To find the share of Sb replaced by Sc at which the lattice parameter a of BiSb3Te4Se2 (Pm) comes to 7.3232 Å within 0.0100 Å, we ran PBE calculations in CP2K. Only the settings 0, 33.3, 66.7 and 100 % were available for the runs.

Starting at 0 %, we obtained 7.4061 Å. After the first run at the end of the range gave too high a value, the only settings left were on one side of it. We ran 33.3 % next. The result was 7.3601 Å. Following a straight line through the last two points, the target should be reached near 60 %. We used 66.7 %, the nearest available setting, and obtained 7.2876 Å. Results for 33.3 % and 66.7 %, two neighbouring settings, enclosed the target of 7.3232 Å. Both lay outside the tolerance, so the search stopped without a match. Of the two, 66.7 % was closer with 7.2876 Å, and a linear estimate put the target at about 50 %.